## Setting the volume per atom of ZrHfO4 (P-4m2) by biaxial strain in the (001) plane

Using GPAW at the r2SCAN level, we searched for the biaxial strain in the (001) plane giving ZrHfO4 (P-4m2) a volume per atom of 11.001 Å³, within 0.030 Å³. Calculations can only be run at the following settings: -1.6, -0.8, 0, +0.8 and +1.6 %.

At 0 % the result is 11.153 Å³. Stretching a crystal usually gives it more volume, as is well established. With the value too high, the search moves to -0.8 % and obtains 11.016 Å³. That meets the tolerance, and the search finishes after two runs.